The task is to find, among 13 crystals that contain sulfur, a crystal with a band gap of 1.49 eV, within 0.07 eV. Candidates are calculated one after another with PBEsol in the unnamed code.

Values of the mean nearest-neighbour distance from earlier calculations are available for all candidates and are listed below.

```
candidate	structure	mean nearest-neighbour distance (Å)
Cu2SeS	P-6m2	2.476
CuS	zinc blende	2.219
LiPSO	P3m1	2.230
AuBiS2	P-6m2	2.397
Be2InCuS4	I-42m	2.190
TaInSe2S2	P2_1/c	2.484
PbSeS	P4/nbm	2.521
MgZn3Se2S2	C2	2.369
MgAg2SnS4	I-42m	2.449
RuS2	Pa-3	2.244
Zn6TeSeS4	P3m1	2.351
Zn2Cd2SeS3	R3m	2.417
TiZnCu2S4	Pmn2_1	2.272
```

Earlier results for crystals that contain sulfur show that those with a larger mean nearest-neighbour distance mostly have a smaller band gap. This guides the choice of the next candidate.

The calculation for TaInSe2S2, the first candidate, yields 0.00 eV. Too low. We move to a smaller mean nearest-neighbour distance and take CuS, whose mean nearest-neighbour distance is 2.219 Å. The result is 0.00 eV. The value is below the target, which points to a smaller mean nearest-neighbour distance. Accordingly, Be2InCuS4 (mean nearest-neighbour distance 2.190 Å) is calculated and gives 1.63 eV. In total, three runs were carried out. Their results, like the rule used to choose candidates, indicate that the wanted crystal should have a mean nearest-neighbour distance between 2.190 Å and 2.219 Å. Since no untried candidate lies within these bounds, the search stops at this point. The nearest value obtained was 1.63 eV, for Be2InCuS4.